## Finding the pressure that gives Mg2Sn (Fm-3m) a chosen shortest interatomic distance

At which pressure does the shortest interatomic distance of Mg2Sn (Fm-3m) come to 2.979 Å, within 0.010 Å? The following runs with PBE in the unnamed plane-wave code settle this. Calculations are available only at the following settings: -1, 0, 1.8, 9, 18, 30 and 60 GPa.

At 30 GPa, the first calculation gives 2.623 Å.

So far the result is too low, and pressure usually brings the atoms closer together. The search therefore moves to 18 GPa, on the side that corrects this, and obtains 2.708 Å.

Still short of the target after a step in the right direction, we go on to 1.8 GPa. The result is 2.912 Å.

A straight line through the last two runs reaches the target at about -3.5 GPa. The nearest setting available is -1 GPa, which gives 2.977 Å.

With that, the target is reached within the tolerance and the workflow stops.